Among 14 crystals that contain selenium, which one has an effective electron mass of 0.55 mₑ, within 0.03 mₑ? We calculate the effective electron mass one candidate at a time with PBEsol in VASP 6.6.1. Each candidate's minimum direct gap is already known from earlier calculations, and the table below lists them:

| candidate | structure | minimum direct gap (eV) |
|---|---|---|
| CdSe2O5 | C2/c | 3.288 |
| Mg2Zn3CdSe6 | P3m1 | 1.037 |
| Mg3Te2Se | P-3m1 | 1.448 |
| AlGa3Ag4Se8 | C2 | 0.420 |
| CsKSe | half-Heusler | 2.312 |
| GePbSeS | Pmn2_1 | 0.334 |
| BeCd3Se2S2 | P3m1 | 0.843 |
| Zn5Te3Se2 | I-4m2 | 0.963 |
| BeSeO4 | I-4 | 4.453 |
| LaAuSe2 | Pnnm | 1.409 |
| AlAgSe2 | I-42d | 1.079 |
| Na4SrSe2I2 | P4/mmm | 2.081 |
| Cs2HgSe | Heusler | 1.866 |
| Li4TeSeO8 | Amm2 | 2.517 |

Earlier results for crystals that contain selenium show that a larger minimum direct gap mostly goes with a larger effective electron mass, and we use that to pick the next candidate. First up is GePbSeS, which gives 0.14 mₑ. The value is too low. The next choice is therefore Na4SrSe2I2, which has a larger minimum direct gap of 2.081 eV, and its result is 0.27 mₑ. Since that is too low, CdSe2O5, with a larger minimum direct gap of 3.288 eV, is next. Result: 0.81 mₑ. A straight line through the last two results puts the target at a minimum direct gap of about 2.707 eV. Among the candidates left, Li4TeSeO8 comes nearest with 2.517 eV, and it gives 0.69 mₑ. The result is too high, so a crystal with a smaller minimum direct gap comes next: CsKSe, with a minimum direct gap of 2.312 eV. It gives 0.32 mₑ. We were aiming for 0.55 mₑ, and combining everything computed so far with the rule we searched by, the wanted crystal should have a minimum direct gap between 2.312 eV and 2.517 eV. The trouble is that no untried candidate lies in that range. Across five runs, the closest value was 0.69 mₑ, for Li4TeSeO8.